For MoSi2C3 (Imm2), we search for the thickness of a film with (010) faces that gives a density of states near the Fermi level of 0.15 states/eV per atom within 0.01 states/eV per atom. The calculations use PBEsol in VASP. Only the settings 4.8, 9.6, 14.4 and 19.2 Å are open to calculation.

Our first run uses 19.2 Å and returns 0.40 states/eV per atom. A first result above the target at the outermost setting leaves only one direction open. The search therefore turns to 14.4 Å and finds 0.38 states/eV per atom. The last step goes the right way but not far enough, so we continue to 4.8 Å and obtain 0.15 states/eV per atom. This is close enough to the target of 0.15 states/eV per atom, which ends the search after three runs.